At what biaxial strain in the (001) plane does the effective hole mass of Si5GeN8 (Pm) come to 1.070 mₑ within 0.006 mₑ? I determined this with PBEsol calculations in Quantum ESPRESSO. The available runs cover -1.5, 0, +1.5 and +3 % and nothing in between.

The first run, at +3 %, gives 1.035 mₑ. My first run used a setting at one end of the available range, and the value came out too low. That left only the settings on one side. I ran 0 % next, and it gave 1.068 mₑ. So the answer is 0 %, where the value is 1.068 mₑ, close enough to 1.070 mₑ. I needed two runs.